Find the biaxial strain in the (110) plane at which MnAl (CsCl type) has a maximum instantaneous d-shell moment of 2.905 μB, within 0.004 μB. The runs use PBEsol+DMFT in w2dynamics. The geometries come from an earlier relaxation with another method, r2SCAN. The calculations assume a paramagnet at 600 K. The search is restricted to -0.5, 0, +0.5 and +1 %, since no other settings can be run.

We begin at 0 % and obtain 2.895 μB. Too low. A single run does not tell the direction, so we try +1 % as well and get 2.937 μB. The target lies between the results at 0 % and +1 %, so +0.5 %, between the two, comes next. It gives 2.904 μB. This lies within the tolerance, so the search ends after three runs. Exactly 2.905 μB would lie at about +0.515 %, by interpolation between the runs.